**Finding a target formation energy among crystals that contain iron**

We search 16 crystals that contain iron for a formation energy of -0.86 eV/atom, within 0.07 eV/atom. Each candidate is calculated in turn with PBE in Quantum ESPRESSO.

Earlier calculations provide the mean nearest-neighbour distance for each candidate, as listed in the table.

```
candidate           mean nearest-neighbour distance (Å)
LiFe6P4 (P-6m2)                                    2.28
FeNi2Pt (R-3m)                                     2.52
FeNi3 (Fm-3m)                                      2.44
LiScFe2O4 (P4/mmm)                                 2.00
Fe5CuRh4 (P4/m)                                    2.57
FeMoB (Fmmm)                                       2.28
FeNi2 (Cmmm)                                       2.50
Fe2CoPt (P2/m)                                     2.62
LaFeSO2 (P4/mmm)                                   2.22
CrFeNi3Pt3 (P-4m2)                                 2.60
SrCaFePbO6 (F-43m)                                 2.11
Fe2Au3 (I4/mmm)                                    2.74
MnFeCo9Pt (P3m1)                                   2.52
Fe2PdPt (P4/mmm)                                   2.69
CaFeCoP2 (I-4m2)                                   2.37
LiFeAs (P4/nmm)                                    2.46
```

The choice follows a trend seen in earlier results for crystals that contain iron. Those with a larger mean nearest-neighbour distance mostly have a higher formation energy. We start with Fe2Au3. The calculated formation energy is 0.10 eV/atom. This is too high. So a crystal with a smaller mean nearest-neighbour distance is next: FeNi3, with a mean nearest-neighbour distance of 2.44 Å. It gives 0.02 eV/atom. Too high. The next candidate should have a smaller mean nearest-neighbour distance. LaFeSO2, at 2.22 Å, gives -1.71 eV/atom. A linear estimate from the last two results points to a mean nearest-neighbour distance near 2.33 Å. The closest remaining candidate is CaFeCoP2 (2.37 Å). Its result is -0.85 eV/atom. This is the crystal that was looked for. The search took four runs.